### Share of In replaced by Ga as a means to set the density of ScIn3O6 (R3)

We determine, with PBE in VASP, the share of In replaced by Ga at which ScIn3O6 (R3) attains a density of 5.48 g/cm³ to within 0.04 g/cm³. The accessible settings are restricted to 0, 33.3, 66.7 and 100 %.

We begin at 0 % and obtain 6.22 g/cm³. The first run, at an extreme setting, gave a value too high, so only settings on one side remain. 33.3 % is next and gives 6.03 g/cm³. The last step did not go far enough. The next run, at 66.7 %, gives 5.82 g/cm³. The direction is right, the step too small. At 100 %, further on, the result is 5.50 g/cm³. The target is reached at 100 %, with 5.50 g/cm³.